One of 13 crystals that contain aluminium is wanted whose formation energy is -0.62 eV/atom within 0.09 eV/atom. The formation energy comes from PBE runs in VASP, one crystal per run.

The candidates and their mean nearest-neighbour distances, as obtained in earlier calculations:

```
candidate           mean nearest-neighbour distance (Å)
Al2Cu3Ag3 (R-3m)                                  2.569
Ta5Al2C3 (R-3m)                                   2.327
Ti4Al2BiSb (Pmmm)                                 2.851
Al2SbP2N (I-4m2)                                  2.227
Li4AlGa3O8 (P-3m1)                                1.831
AlP (rock salt)                                   2.536
Al7Ag (R-3m)                                      2.832
Al3Cu (P-3m1)                                     2.675
YScAl8In2N12 (Cm)                                 1.948
GaAlSb2 (C2/m)                                    2.861
AlIn4As2P3 (R3m)                                  2.539
LaAlSnPbO6 (F-43m)                                2.106
Sr2VAlO6 (P4/mmm)                                 2.043
```

The mean nearest-neighbour distance serves as a guide here, since earlier results for crystals that contain aluminium show that a larger mean nearest-neighbour distance mostly comes with a higher formation energy.

We start with GaAlSb2 and obtain 0.04 eV/atom.

Too high, so next comes a crystal with a smaller mean nearest-neighbour distance: Al2Cu3Ag3, at 2.569 Å. It gives -0.04 eV/atom.

Above the target. Next is Ta5Al2C3, whose mean nearest-neighbour distance is smaller at 2.327 Å, with a result of -0.60 eV/atom.

This is the crystal that was looked for. Total: three runs.